Among 9 crystals of space group R3m, we seek a crystal whose bulk modulus equals 161.7 GPa to within 8.0 GPa. Candidates are calculated one after the other with MACE-MPA-0, using MACE.

Earlier calculations provide the mean nearest-neighbour distance for all candidates. These values are collected below.

```
candidate	mean nearest-neighbour distance (Å)
HgGeSb2	2.728
InCdSbS	2.653
SiSn2Pb7	2.868
YAsO3	1.904
LaTlSeS	3.026
LuSc3AlN5	2.226
GeSn9	2.794
Ta2Nb2SiC3	2.265
Hf3TiC3N	2.252
```

Within crystals of space group R3m, those with a larger mean nearest-neighbour distance have in earlier results mostly shown a lower bulk modulus. The next candidate is chosen with this in mind.

1. The search begins with GeSn9. Its bulk modulus is 36.7 GPa.
2. Too low a result calls for a smaller mean nearest-neighbour distance. The candidate Ta2Nb2SiC3, at 2.265 Å, gives 236.8 GPa.
3. This is too high, so a crystal with a larger mean nearest-neighbour distance is taken next: InCdSbS, with a mean nearest-neighbour distance of 2.653 Å. It gives 43.1 GPa.

The search ends without a match. Judging by the results so far and by the rule that guided the search, the wanted crystal should have a mean nearest-neighbour distance between 2.265 Å and 2.653 Å, yet none of the untried candidates falls in that interval. The closest result was that of Ta2Nb2SiC3, at 236.8 GPa.